Task: among 15 films that contain nitrogen, find one with an ionisation energy of 4.73 eV ± 0.09 eV. Candidates are calculated one by one with LAK in VASP. Geometries: relaxed earlier with PBEsol.

Earlier calculations give the band gap of all candidates. They are collected in the following table.

```
candidate       crystal structure                     film  band gap (eV)
Si4SbN3O2(110)                  –   9 Å, Sb at the surface           0.84
ScAlN2(010)                  C2/m                    7.6 Å           1.14
AlGaPN(11-20)                P3m1                    3.5 Å           2.99
YSc4N5(110)                  I4/m                   20.4 Å           0.70
AlGa2N3(010)                 Immm                    8.3 Å           1.70
AlBN2(11-20)                 P3m1                    7.1 Å           2.82
NaNO2(100)                   Imm2                    8.9 Å           2.73
YAl2N3(110)                Cmc2_1                   15.0 Å           2.35
NbN(110)                   I4_1md                    7.1 Å           0.17
Al2PN(11-20)                 P3m1                    3.5 Å           3.05
Si2N2O(110)                     –    9 Å, N at the surface           4.31
ScInN2(110)                P4/mmm                    9.1 Å           0.64
MgZnNF(11-20)               P-6m2                    7.0 Å           1.70
B2PN(11-20)                   R3m                    8.7 Å           0.70
ScIn2N3(110)                    –  11 Å, Sc at the surface           0.96
```

Among films that contain nitrogen, earlier results indicate that a larger band gap mostly goes with a higher ionisation energy. The choice of candidates was guided by this.

1. The first candidate is Al2PN(11-20). Its ionisation energy comes out as 5.98 eV.
2. To bring the value down, AlGa2N3(010) is calculated (band gap 1.70 eV, smaller): 4.67 eV.

With this result the search ends, since this crystal is the one being looked for.